We seek the strain along [110] under uniaxial stress at which BaSrTi2O6 (P4/mmm) has a band gap of 1.765 eV. A deviation of 0.004 eV is accepted. The band gap is calculated with PBEsol, using Quantum ESPRESSO. The choice of setting is limited. A run can be made at -2.4, -1.6, -0.8 and 0 % only.

A first calculation at 0 % yields 1.815 eV. The value from the first run is too high. That run used the outermost setting, so nothing lies further in that direction. We therefore turn to −0.8 %, and obtain 1.794 eV.

A straight line through the two latest results suggests about −1.90 %. Since −1.6 % is the nearest setting, we run there. It gives 1.766 eV. With 1.766 eV at −1.6 %, the target is met. The search is finished after three runs.